Among 10 crystals of space group R3m, one with a minimum direct gap of 1.2 eV, within 0.1 eV, is to be found. Candidates are calculated one by one with revPBE in Quantum ESPRESSO. A relaxation with PBE+D3(BJ) preceded these calculations and provided the crystal structures. We already know the mean atomic mass of all candidates:

```
candidate  mean atomic mass (u)
ScSbTeSe2                  90.5
GaInSe2                    85.6
InSbTeSe2                 104.4
Ti2BrN2Cl                  39.9
BiSbTeSe2                 123.3
LaYGeI2                   110.8
MoS2                       53.4
GaInSeS                    73.9
YVBr2N2                    54.6
GaInS2                     62.2
```

For crystals of space group R3m, earlier results suggest that the minimum direct gap tends to be smaller when the mean atomic mass is higher. We let this guide the search.

We start with LaYGeI2. The calculation gives 0.4 eV. Since the value is too low, we look for a lower mean atomic mass. GaInS2, at 62.2 u, gives 1.0 eV. From a straight line through the last two results we estimate a mean atomic mass of 46.0 u. The nearest candidate left is Ti2BrN2Cl, with 39.9 u, giving 1.3 eV. We can stop here, since Ti2BrN2Cl gives 1.3 eV, close enough to the target of 1.2 eV.